The mean nearest-neighbour distance of Cu2SeO (P-4m2) is to be brought to 2.0878 Å, within 0.0008 Å, by choosing the biaxial strain in the (001) plane. Calculations use PET-OMat-S in UPET. Only the settings -1.6, -0.8, 0, +0.8 and +1.6 % are available for calculation.

At 0 %, the first run yields 2.0935 Å. The last result was too high. The relevant physical fact is that stretching a crystal usually moves its atoms apart. Accordingly, −0.8 % was chosen next. This run gave 2.0892 Å. The last step moved toward the target without reaching it. Going further, the run at −1.6 % gives 2.0853 Å. The settings −1.6 % and −0.8 % are neighbours among those available. The target of 2.0878 Å lies between their results. Neither result is within the tolerance. The closer one comes from −0.8 %, with 2.0892 Å. A straight line between the two results reaches the target at about −1.09 %.